### Finding the thickness of a film with (11-20) faces that gives CdHgTeSe (P3m1) a target ionisation energy

I wanted to find the thickness of a film with (11-20) faces at which CdHgTeSe (P3m1) has an ionisation energy of 5.670 eV, give or take 0.010 eV, and used r2SCAN in the unnamed code to get there. The structures were relaxed beforehand with PBE, not with the method used for these values. Runs are only possible at 4.5, 6.8, 9.1 and 11.4 Å, so I'll stick to those.

I started at 4.5 Å and got 5.738 eV.

With the first run placed at one end of the range of settings and its result too high, all remaining candidates lie on a single side. Among them, 6.8 Å comes next, and it gives 5.671 eV. Since this is within the tolerance, I ended the search here.